Here 11 crystals of space group Cmcm are screened for a maximum zone-centre phonon frequency without LO shift of 413 cm⁻¹, within 30 cm⁻¹. The maximum zone-centre phonon frequency without LO shift of each candidate is computed separately with MACE-MPA-0 in MACE. Earlier calculations provide the volume per atom of the candidates. The following table summarises them.

| candidate | volume per atom (Å³) |
|---|---|
| ZrSn2 | 23.1 |
| Fe2NiB3 | 7.8 |
| LaNbAl2O7 | 12.3 |
| YGa2N3 | 11.9 |
| VNiO3 | 14.3 |
| ZrPb2 | 25.4 |
| Li2AgP | 16.9 |
| MgSb2O5 | 14.4 |
| FeAsO4 | 12.3 |
| AlNiRu | 12.9 |
| ZrGe2 | 18.2 |

Earlier results for crystals of space group Cmcm point to a relation between volume per atom and maximum zone-centre phonon frequency without LO shift. A larger volume per atom mostly comes with a lower maximum zone-centre phonon frequency without LO shift. The search is guided by this relation.

Beginning with YGa2N3, the calculated maximum zone-centre phonon frequency without LO shift is 660 cm⁻¹.

Since the result is too high, Li2AgP is chosen next for its larger volume per atom of 16.9 Å³. It yields 392 cm⁻¹.

After two runs, Li2AgP is found to meet the target, with 392 cm⁻¹.